At which pressure does the mean nearest-neighbour distance of KScTi2O6 (Pmm2) come to 1.9135 Å, within 0.0020 Å? Calculations with PBEsol, carried out in VASP 6.6.1, are used to answer this. Calculations can be carried out only at the following settings: 0, 5, 10 and 15 GPa.

The search begins at 0 GPa, where the result is 1.9466 Å.

It is known that pressure usually brings the atoms closer together. As the value so far is too high, the next setting lies on the side this indicates, and the run at 10 GPa gives 1.9233 Å.

The straight line through the two most recent results meets the target at roughly 14.2 GPa. At 15 GPa, the nearest setting available, the result is 1.9132 Å.

This result is acceptable within the tolerance, which ends the search.

A complete list of the runs, given in the order in which they were performed, is provided in the table below.

```
pressure (GPa)  mean nearest-neighbour distance (Å)
0                                            1.9466
10                                           1.9233
15                                           1.9132
```